**Finding the strain along [0001] under uniaxial stress that gives BaCl2 (P-62m) the wanted mean nearest-neighbour distance**

Using PBE in GPAW, we look for the strain along [0001] under uniaxial stress at which BaCl2 (P-62m) has a mean nearest-neighbour distance of 3.1827 Å, give or take 0.0006 Å. The settings we can compute are limited to -3, -2, -1 and 0 %.

To begin with, we calculate at 0 % and get 3.1783 Å. A first run at the outermost setting gave a value that was too low. The only way to go from there is toward the other end, so we tried −2 % next and got 3.1866 Å. Drawing a straight line through the last two results puts the target at about −1.1 %. We run at −1 %, the closest setting available, and get 3.1824 Å. With that, the result is within the tolerance and the search is done.